## Locating, among crystals of four elements, a crystal of given maximum zone-centre phonon frequency without LO shift

The question here is which of 15 crystals of four elements has a maximum zone-centre phonon frequency without LO shift of 429.2 cm⁻¹, to within 30.0 cm⁻¹. I calculated the maximum zone-centre phonon frequency without LO shift of the candidates one after another with PBE, using VASP.

The following table gives the previously calculated mean nearest-neighbour distance for each candidate.

```
candidate,structure,mean nearest-neighbour distance (Å)
Na2TaNbO6,Pmm2,2.067
TiAl5CoMo,P4/mmm,2.649
LuNbSi2O8,I-4m2,1.724
CaHgGeSe3,P-6,2.646
BaNaIn3P4,P-43m,2.695
TaAg2SbO6,R-3,2.089
BaMg2AsP,P4mm,2.703
Tl3AsSe2S,Cm,2.642
MgZn2WO6,I4/m,1.977
NaSbSeS,R3m,2.855
LaAgSO,P4/nmm,2.537
BeCd2HgTe4,Pm,2.663
Cs2NaLuCl6,Fm-3m,2.867
Hf2Sn2PI,P4mm,2.880
BaSrZr2O6,R3m,2.237
```

I chose candidates using a trend seen in earlier results for crystals of four elements: those with a larger mean nearest-neighbour distance mostly have a lower maximum zone-centre phonon frequency without LO shift.

My first calculation was for Na2TaNbO6, giving 852.5 cm⁻¹. With the result too high, I selected Tl3AsSe2S, which has a larger mean nearest-neighbour distance of 2.642 Å. It yielded 328.0 cm⁻¹. Drawing a straight line through the two most recent points, I expect the target at a mean nearest-neighbour distance of roughly 2.531 Å. I therefore calculated LaAgSO, whose mean nearest-neighbour distance of 2.537 Å is the closest left, and obtained 440.7 cm⁻¹. This agrees with 429.2 cm⁻¹ within the tolerance, so no further candidates needed to be examined.